Calculations with PBEsol, performed in CP2K 2026.2 for one candidate at a time, are used to find which of 11 crystals that contain titanium has an effective hole mass of 0.68 mₑ to within 0.06 mₑ. The calculations were performed on structures that had been relaxed with r2SCAN beforehand.

Values of the band gap from earlier calculations are listed below for all candidates.

```
candidate              band gap (eV)
BaSrZrTiO6 (Pmmm)              2.199
KYTi2O6 (Amm2)                 2.043
ZrHf2TiO8 (Cmmm)               2.496
TiO2 (fluorite)                1.072
Rb2TiCu2S4 (P4_2/mcm)          1.569
HfTiO4 (R-3m)                  1.514
BaSrHfTiO6 (Pmmm)              2.288
TiSi2O6 (C222)                 4.123
LaTiNO2 (Pmma)                 0.699
Ca3HfTiO7 (I4mm)               1.727
BaHfTi2O7 (Imma)               2.547
```

Earlier results for crystals that contain titanium show that those with a larger band gap mostly have a larger effective hole mass. This guides the choice of candidates. The first calculation, for Rb2TiCu2S4, gives 0.85 mₑ. As the result exceeds the target, the next candidate should have a smaller band gap. HfTiO4, at 1.514 eV, is chosen and yields 0.64 mₑ. For HfTiO4 the result is 0.64 mₑ, sufficiently close to 0.68 mₑ, and the search concludes after two runs.